Target: an in-plane stress of -1.98 GPa for MgZn4O5 (P3m1), within 0.20 GPa. The setting varied is biaxial strain in the (0001) plane, and the in-plane stress is calculated with rigid-ion Morse using LAMMPS 22 Jul 2025. Runs are available only at -1, -0.5, +0.5 and +1 %.

A first calculation at -0.5 % returns -0.91 GPa.

At this stage the value is too high. Given that more stretching needs more tensile stress, -1 % is the setting to try. It returns -1.88 GPa. The result meets the target (-1.98 GPa) within tolerance. Search complete.